### Band gap screening across crystals of space group C2/m that contain oxygen

Among 12 crystals of space group C2/m that contain oxygen, a crystal with a band gap of 2.458 eV ± 0.200 eV is sought. Candidates are calculated one by one with PBE in FLEUR MaX-R8.1. Structures: relaxed with r2SCAN prior to the calculations reported here.

The following table gives the mean atomic mass, known beforehand, for every candidate.

```
candidate  mean atomic mass (u)
HfTi3O8                   37.51
Ba2PbBiO6                 78.68
Cs2AgAuO2                100.44
InCu7O4                   51.97
Si3SnO8                   27.58
ZrSi2GeO8                 29.00
La2AlBiO6                 60.98
Al2O3                     20.39
SiGe3O8                   31.16
La2LuAlO6                 57.58
Hf2SiGeO8                 48.81
TiO                       31.93
```

For crystals of space group C2/m that contain oxygen, earlier results indicate that the band gap is mostly smaller when the mean atomic mass is higher. This is used to select candidates.

Si3SnO8 is taken first. Result: 3.491 eV. Too high. Moving to a higher mean atomic mass, Hf2SiGeO8 (48.81 u) is calculated next and gives 1.720 eV. The straight line through the two latest results reaches the target near a mean atomic mass of 39.96 u. The nearest candidate left is HfTi3O8, at 37.51 u, which gives 1.972 eV. Since the result falls short of the target, the search turns to ZrSi2GeO8, whose mean atomic mass is lower, at 29.00 u. Its result is 3.033 eV. By a linear estimate, the target corresponds to a mean atomic mass of roughly 33.61 u. Of those left, TiO, at 31.93 u, is the closest and yields 0.000 eV. The result is too low. SiGe3O8, with a lower mean atomic mass of 31.16 u, follows and gives 2.413 eV. This is within the tolerance of the target, so this crystal is the one sought.